In this example, the question is which of 11 cadmium-doped crystals has a change in volume per atom of 0.84 %, within 0.08 %. We calculate the change in volume per atom for one candidate at a time, using PET-OMat-S in UPET.

Before we start, let's look at the distance to the site's neighbours of each candidate, as found in earlier calculations.

| candidate | crystal structure | defect | mean distance to neighbours (Å) |
|---|---|---|---|
| GaAl3As4 | R3m | Cd-doped, cell of 32 atoms | 2.605 |
| GaAlSb2 | Cm | Cd-doped, −1.5% biaxial strain in the (11-20) plane, cell of 32 atoms | 2.779 |
| LaPd2As2 | I4/mmm | Cd-doped, cell of 25 atoms | 2.719 |
| GaIn2P3 | P3m1 | Cd-doped, cell of 36 atoms | 2.608 |
| AlGa2In2Sb5 | Imm2 | Cd-doped, cell of 30 atoms | 2.835 |
| K3Au3Sb2 | R-3m | Cd-doped, cell of 32 atoms | 2.800 |
| Ga2AsP | P3m1 | Cd-doped, cell of 36 atoms | 2.592 |
| AlAsN2O | Cc | Cd-doped, cell of 30 atoms | 2.173 |
| GaP | wurtzite | Cd-doped, cell of 36 atoms | 2.519 |
| Li2TaNbO6 | R3 | Cd-doped, cell of 40 atoms | 2.340 |
| AlInCu2O4 | P-3m1 | Cd-doped, cell of 32 atoms | 2.102 |

What do earlier results for cadmium-doped crystals tell us? Mostly, a larger distance to the site's neighbours goes together with a smaller change in volume per atom, and we will let this guide the choice.

Starting with Cd-doped LaPd2As2, the calculation yields 1.96 %. The value lies above the target. A crystal with a larger distance to the site's neighbours is therefore next: Cd-doped AlGa2In2Sb5, whose distance to the site's neighbours is 2.835 Å. It gives 0.91 %. That value is close enough to the target of 0.84 %, and this crystal is the one the search was after. It took two runs.